## Search among crystals that contain titanium for a crystal with a prescribed density of states near the Fermi level

Among 14 crystals that contain titanium, one with a density of states near the Fermi level of 1.134 states/eV per atom, within 0.030 states/eV per atom, was sought. The density of states near the Fermi level was calculated for one candidate at a time with VASP at the PBEsol level. The candidates are listed below together with their mean nearest-neighbour distance, taken from earlier calculations.

| candidate | structure | mean nearest-neighbour distance (Å) |
|---|---|---|
| TiIr4Mo | F-43m | 2.6835 |
| TiNbC2 | R-3m | 2.1790 |
| ZrTi2 | P-6m2 | 2.7635 |
| TiTa2Si2 | P4/mbm | 2.4983 |
| TiTa3C4 | C2/m | 2.1883 |
| Ti2TaCu3 | P3m1 | 2.6493 |
| TiNiSi2Ge2 | C2 | 2.5599 |
| Ti2IN | P-6m2 | 2.3670 |
| TiWCN | P3m1 | 2.1588 |
| Ti2Ta2NiIr5 | P4mm | 2.6431 |
| TiAl3Ni3Mo | R3m | 2.4621 |
| Ti2HgN2 | P4mm | 2.0526 |
| TiMoC | I-4m2 | 2.0332 |
| TiTaCo6 | P4/mmm | 2.4973 |

For crystals that contain titanium, it was found earlier that the density of states near the Fermi level is mostly higher where the mean nearest-neighbour distance is larger. This trend is used in selecting candidates. TiTa2Si2 was calculated first, yielding a density of states near the Fermi level of 0.289 states/eV per atom. The value falls short of the target. Accordingly, ZrTi2, whose mean nearest-neighbour distance is larger at 2.7635 Å, was calculated next and yielded 1.153 states/eV per atom. The target of 1.134 states/eV per atom is thus met within the tolerance, and the search is concluded after two runs.